# Target formation energy: a search over crystals of space group P2/c

This section looks for a formation energy of -0.82 eV/atom among 16 crystals of space group P2/c, with a tolerance of 0.10 eV/atom. Calculations use PBEsol in VASP and are done one by one. The following table gives the volume per atom of every candidate. The values come from earlier calculations.

| candidate | volume per atom (Å³) |
|---|---|
| ZrNbSi4 | 15.248 |
| LiLuF4 | 11.312 |
| ZnWSe4 | 21.881 |
| BiSb | 32.359 |
| TaVBi2O8 | 14.934 |
| LiGaSeS | 17.450 |
| TaBi2AsO8 | 14.964 |
| Sc3InN4 | 11.542 |
| ZrSiO4 | 11.210 |
| NbInO4 | 12.056 |
| YTaO4 | 12.110 |
| Ti2SiGe3 | 15.066 |
| MgWO4 | 10.952 |
| TiNiSi4 | 13.091 |
| Ti2TaGe3 | 16.247 |
| ZnWS4 | 20.388 |

Earlier data on crystals of space group P2/c show a trend. A larger volume per atom mostly comes with a higher formation energy. A first calculation on ZrSiO4 gives -2.98 eV/atom. Too low. Next is ZnWS4, whose volume per atom is larger at 20.388 Å³. The result is -0.39 eV/atom. Drawing a straight line through the last two results gives a volume per atom near 18.864 Å³. Next is LiGaSeS, with 17.450 Å³. It gives -0.84 eV/atom. This crystal is the one that was looked for.